The aim here is to find the pressure at which ScInW2O8 (P-3m1) has a minimum direct gap of 4.0 eV, give or take 0.1 eV, using calculations with HSE06 in the unnamed code. Each structure had first been relaxed with r2SCAN, a separate method from that used for the calculations themselves. The choice is limited, as the calculations can be carried out only at 0, 2, 4, 6 and 8 GPa.

Starting at 0 GPa, we obtain 4.5 eV.

The search began at an extreme setting, and the result came out too high. That leaves settings on one side only. Trying 2 GPa next gives 4.0 eV. Close enough to the target of 4.0 eV, that result ends the search.